The thickness of a film with (0001) faces at which WMo2 (CdI2 type) reaches a target mean nearest-neighbour distance

The question is which thickness of a film with (0001) faces gives WMo2 (CdI2 type) a mean nearest-neighbour distance of 2.588 Å, within 0.005 Å. It is answered by calculations with PBEsol, carried out in GPAW. Calculations are available only at the following settings: 5.4, 8.2, 10.9 and 13.6 Å.

A first calculation at 5.4 Å gives 2.529 Å. The search proceeds to 10.9 Å and obtains 2.587 Å. This follows from the first run, made at the edge of the range, having returned too low a value, which left only one side to explore. As this falls within the tolerance, the search is complete.